Calculations with PBEsol in VASP 6.6.1 were run for Co2Ni3Si10 (Immm) to find the biaxial strain in the (001) plane giving a density of 5.091 g/cm³, within 0.010 g/cm³. Calculations were possible only at -1.2, 0, +1.2 and +2.4 %, so the search was restricted to these settings.

At 0 %, the first calculation gave 5.014 g/cm³.

Because stretching a crystal usually lowers its density, a value that was too low pointed towards -1.2 %. The run at -1.2 % gave 5.092 g/cm³. With this result inside the tolerance, the search was complete after two runs.